Calculations with PET-OMat-S in UPET are used to find which of 12 crystals that contain nickel has a maximum zone-centre phonon frequency without LO shift of 263.6 cm⁻¹, within 7.0 cm⁻¹. They are made for one candidate at a time. The mean atomic mass is already known for all candidates. It is listed in the following table.

```
candidate,mean atomic mass (u)
Ni3Pd (I4/mmm),70.6
NiCu4AgBi2 (Pm),104.8
Fe2NiRu (P4/mmm),67.9
NiRuSi4 (C2/m),45.4
Fe7Co5Ni2 (P2/m),57.4
V2GaNiN (P4/mmm),48.9
ZnNiSn2 (P-3m1),90.4
Al6Ni4CuPt (Pm),54.6
Co10NiPt5 (Pm),101.5
AlNiCu3 (R3m),55.3
Ni3IrSn4 (R3m),105.4
Fe2NiPt (Cmmm),91.4
```

Within crystals that contain nickel, earlier results show a higher mean atomic mass mostly paired with a lower maximum zone-centre phonon frequency without LO shift, and this is what guides the choice here. The search starts with V2GaNiN. Its maximum zone-centre phonon frequency without LO shift is 671.1 cm⁻¹. Too high. Following the rule of thumb, we choose Ni3IrSn4, whose mean atomic mass of 105.4 u is higher, and find 216.4 cm⁻¹. A linear estimate from the last two results places the target near a mean atomic mass of 99.5 u. The closest candidate left is Co10NiPt5, with 101.5 u. It yields 255.4 cm⁻¹. This is too low, so the next candidate should have a lower mean atomic mass: Fe2NiPt, with a mean atomic mass of 91.4 u. It gives 269.8 cm⁻¹. This crystal is therefore the one we were looking for.